For HfTi2Nb3N6 (C2/m), the share of N replaced by C that gives a density of 7.948 g/cm³, within 0.030 g/cm³, is sought with PBEsol calculations in the unnamed plane-wave code. Available settings for runs: 0, 16.7, 50, 83.3 and 100 %, and none in between.

At 0 %, the result is 8.569 g/cm³. The first run used the extreme setting and gave a value that is too high, so only settings on one side remain. The next is 16.7 %, which gives 8.446 g/cm³. On a straight line through the last two points, the target lies at about 84 %. A run at the nearest setting, 83.3 %, gives 8.051 g/cm³. Right direction, too short a step. The next run, at 100 %, gives 7.965 g/cm³. This is within tolerance of the target, 7.948 g/cm³, and the search ends after four runs.

Table of runs, in order of execution:

| share replaced (%) | density (g/cm³) |
|---|---|
| 0 | 8.569 |
| 16.7 | 8.446 |
| 83.3 | 8.051 |
| 100 | 7.965 |